This record covers a search among 9 crystals of space group P-4m2 for a maximum zone-centre phonon frequency without LO shift of 632.8 cm⁻¹ within 10.0 cm⁻¹. The maximum zone-centre phonon frequency without LO shift of each candidate was calculated individually, using r2SCAN in VASP 6.6.1. The bulk modulus of each candidate was already known from earlier calculations and is listed below.

```
candidate  bulk modulus (GPa)
GaBP2                     120
In2PN                      94
GaBAs2                    100
Si3C                      133
Si7Sn                      88
GaBSb2                     72
GaBN2                     268
MgHgS2                     59
Hg4Te3Se                   42
```

For crystals of space group P-4m2, earlier results indicated that the maximum zone-centre phonon frequency without LO shift was mostly higher where the bulk modulus was higher. The search made use of this.

The search started with MgHgS2, which gave 349.0 cm⁻¹. The value was below the target. Si3C followed, with a higher bulk modulus of 133 GPa, and yielded 632.5 cm⁻¹. This crystal fulfilled the target, 632.8 cm⁻¹, and the search ended after two runs.